The question for SiC (zinc blende) is at which thickness of a hydrogen-capped film with (110) faces its minimum direct gap reaches 3.05 eV, within 0.08 eV. We answer it with GLLB-SC calculations in GPAW. Before these calculations, the structures were relaxed with a different method, PBE. Keep in mind that the calculations can only be done at 4.6, 7.7, 10.8 and 13.9 Å.

At 4.6 Å, the first result is 4.70 eV. Too high at the very first setting, which was already at the edge of the range. So the search can only continue on one side, and 7.7 Å is the next stop. It returns 3.68 eV.

That moved toward the target but fell short, so we push on to 10.8 Å and get 3.26 eV. The last step went the right way but not far enough, so we go further, to 13.9 Å. It gives 3.04 eV. The search ends here, since this is within the tolerance. Total: four runs.

The runs described above are gathered in the following table, listed in the order they were run.

```
thickness (Å)  minimum direct gap (eV)
4.6                               4.70
7.7                               3.68
10.8                              3.26
13.9                              3.04
```